**Effect of biaxial strain in the (001) plane on the volume per atom of TaFeS4 (Cmmm)**

The question is at which biaxial strain in the (001) plane the volume per atom of TaFeS4 (Cmmm) reaches 18.299 Å³, within 0.020 Å³. We answer it with PBE calculations in GPAW. Only the settings -0.5, 0, +0.5 and +1 % can be used here, so any value in between has to be judged from these runs.

Starting at -0.5 %, we obtain 18.158 Å³. At this point the result is too low. It is known that stretching a crystal usually gives it more volume. Following that, the next run uses 0 %, and the value there is 18.287 Å³. That result is close enough to the target, and the search ends.